Which of the crystals of three elements has the wanted minimum direct gap

Problem: which of 16 crystals of three elements has a minimum direct gap of 6.51 eV, within 0.20 eV? The minimum direct gap is calculated with r2SCAN+rVV10 in VASP, one candidate at a time. All structures come from an earlier relaxation with r2SCAN, a different method. Each candidate's mean atomic mass is listed here:

```json
[
  {"candidate": "K3SiF7 (P4/mbm)", "mean atomic mass (u)": 25.3},
  {"candidate": "LaTaO4 (Cmc2_1)", "mean atomic mass (u)": 64.0},
  {"candidate": "Hf3SnO8 (Immm)", "mean atomic mass (u)": 65.2},
  {"candidate": "K2CO3 (C2/c)", "mean atomic mass (u)": 23.0},
  {"candidate": "FeBO3 (R-3c)", "mean atomic mass (u)": 22.9},
  {"candidate": "Al7As6P (R3m)", "mean atomic mass (u)": 47.8},
  {"candidate": "ZnSiAs2 (I-42d)", "mean atomic mass (u)": 60.8},
  {"candidate": "Ga3In2N5 (R3m)", "mean atomic mass (u)": 50.9},
  {"candidate": "Ga4SbAs3 (P-43m)", "mean atomic mass (u)": 78.2},
  {"candidate": "MgSiO3 (R3c)", "mean atomic mass (u)": 20.1},
  {"candidate": "Sc4GaN5 (R-3m)", "mean atomic mass (u)": 32.0},
  {"candidate": "ScAl3N4 (P3m1)", "mean atomic mass (u)": 22.7},
  {"candidate": "Sc5Al3N8 (P-6m2)", "mean atomic mass (u)": 26.1},
  {"candidate": "ZrGeTe4 (Cmc2_1)", "mean atomic mass (u)": 112.4},
  {"candidate": "GaInS3 (C2/m)", "mean atomic mass (u)": 56.1},
  {"candidate": "YSc4N5 (I4/mmm)", "mean atomic mass (u)": 33.9}
]
```

Earlier results for crystals of three elements show that those with a higher mean atomic mass mostly have a smaller minimum direct gap. This guides the choice of the next candidate. First comes ZnSiAs2. Its minimum direct gap is 1.38 eV. To bring the value up, MgSiO3 is taken next, since its mean atomic mass is lower (20.1 u). The result is 6.49 eV. Match found. The search is complete after two runs.